## Target band gap among crystals that contain silver

Candidates are taken from 8 crystals that contain silver and calculated one by one with GPAW 26.7.0 at the r2SCAN level, until one has a band gap within 0.1 eV of 1.4 eV. Known values of mean atomic mass for all candidates:

```
candidate   structure  mean atomic mass (u)
InCoAgAu        F-43m                   120
K2AgSbF6        Fm-3m                    42
AlAgSnTe4         I-4                   109
Ag3PS3            R3c                    64
Cs2YAgI6       P4/mmm                   122
Ag2AuPdSn2     P4/nmm                   126
ZnAg            Fd-3m                    87
CsKAgAuCl6      F-43m                    69
```

In earlier results for crystals that contain silver, mean atomic mass and band gap mostly move in opposite directions: a higher mean atomic mass means a smaller band gap. This informs which candidate is tried. Candidate 1: AlAgSnTe4, result 0.9 eV. This is too low, so a crystal with a lower mean atomic mass is next: ZnAg, with 87 u. It gives 0.0 eV. ZnAg does not follow the rule of thumb: its result lies further from the target. Mean atomic mass alone does not determine the outcome. Since the value is below the target, K2AgSbF6 is chosen for its lower mean atomic mass (42 u). Result: 2.3 eV. A straight line through the last two results puts the target at a mean atomic mass of about 60 u. Of the candidates left, Ag3PS3 comes nearest, at 64 u, and it gives 1.5 eV. Search complete: this crystal meets 1.4 eV.